At which biaxial strain in the (001) plane does the density of MnIr (P4/mmm) come to 15.823 g/cm³, within 0.040 g/cm³? This is determined here by calculations with SevenNet-l3i5, carried out in SevenNet. Only the settings -2.4, -1.2, 0, +1.2 and +2.4 % were available for the runs.

The first run, at -2.4 %, gives 16.182 g/cm³.

At this point the result is too high. It is known that stretching a crystal usually lowers its density. This points the search toward -1.2 %, where the value is 15.989 g/cm³.

According to a straight line through the previous two runs, the target lies at about -0.2 %. At 0 %, the setting closest to this, the calculation gives 15.809 g/cm³.

The value is close enough to the target, and the search ends after three runs.